Searching crystals that contain cadmium for a given shear modulus

Problem: 11 crystals that contain cadmium are candidates for a shear modulus of 38.0 GPa, within 2.0 GPa. We calculate them one by one with MACE-MPA-0 in MACE 0.3.16.

Below, mean nearest-neighbour distance for each candidate, taken from earlier calculations.

```json
[
  {"candidate": "Mg3Zn2CdSe6", "structure": "P3m1", "mean nearest-neighbour distance (Å)": 2.555},
  {"candidate": "Al3InCd2O8", "structure": "R-3m", "mean nearest-neighbour distance (Å)": 2.002},
  {"candidate": "MgIn4CdO8", "structure": "F-43m", "mean nearest-neighbour distance (Å)": 2.156},
  {"candidate": "RbCd3HgAs3", "structure": "Pmm2", "mean nearest-neighbour distance (Å)": 2.894},
  {"candidate": "Cd4Te2SeS", "structure": "Pm", "mean nearest-neighbour distance (Å)": 2.684},
  {"candidate": "ZnGa4CdO8", "structure": "F-43m", "mean nearest-neighbour distance (Å)": 2.027},
  {"candidate": "AlGaIn2Cd2O8", "structure": "R3m", "mean nearest-neighbour distance (Å)": 2.043},
  {"candidate": "Mg2Cd4Se3S3", "structure": "P-3m1", "mean nearest-neighbour distance (Å)": 2.752},
  {"candidate": "Sr2CdOsO6", "structure": "Fm-3m", "mean nearest-neighbour distance (Å)": 2.163},
  {"candidate": "CaCdAsCl", "structure": "P-6m2", "mean nearest-neighbour distance (Å)": 2.712},
  {"candidate": "VCdO3", "structure": "Cmcm", "mean nearest-neighbour distance (Å)": 1.901}
]
```

Earlier results for crystals that contain cadmium show mean nearest-neighbour distance and shear modulus mostly moving in opposite directions: a larger mean nearest-neighbour distance, a lower shear modulus. The next candidate is chosen accordingly. Calculating Sr2CdOsO6 first yields a shear modulus of 29.8 GPa. To bring the value up, we choose a smaller mean nearest-neighbour distance. ZnGa4CdO8 has 2.027 Å and gives 60.2 GPa. A straight line through the last two results puts the target at a mean nearest-neighbour distance of about 2.126 Å. Of the crystals left, MgIn4CdO8 comes nearest (2.156 Å), and it gives 50.3 GPa. The results so far and the rule guiding the search place the mean nearest-neighbour distance of the wanted crystal between 2.156 Å and 2.163 Å. No untried candidate lies in this range, so the search ends without a match. The closest result was that of Sr2CdOsO6, at 29.8 GPa.